The task is to find which of 13 crystals of space group P3m1 that contain carbon has a maximum zone-centre phonon frequency without LO shift of 852.48 cm⁻¹, give or take 9.00 cm⁻¹. Each candidate is calculated in turn with SevenNet-l3i5, using SevenNet 0.13.0. The mean atomic mass needs no new calculation, since it is known for every candidate. Here it is.

| candidate | mean atomic mass (u) |
|---|---|
| HfCr2CN2 | 53.8 |
| TaNbC | 95.3 |
| Si7GeC8 | 22.8 |
| VWC | 82.3 |
| TiAl2W3C2 | 84.7 |
| NbWSi3C5 | 42.1 |
| HfNbCN | 74.4 |
| Ti3V3Al2C4 | 33.2 |
| Nb3VCN3 | 48.0 |
| Ti3Ta3Al2C4 | 65.7 |
| VWCN | 65.2 |
| ZrCdSeC | 73.7 |
| Ti3Nb3Al2C4 | 43.7 |

Previous results for crystals of space group P3m1 that contain carbon point to a pattern. Those with a higher mean atomic mass tend to have a lower maximum zone-centre phonon frequency without LO shift, and this pattern steers the search.

The first candidate is VWCN, whose maximum zone-centre phonon frequency without LO shift comes out at 748.21 cm⁻¹. Since the value falls short, the search moves to NbWSi3C5, whose mean atomic mass of 42.1 u is lower. It gives 858.54 cm⁻¹. The value now falls within the accepted range around the target, so this is the crystal the search was after.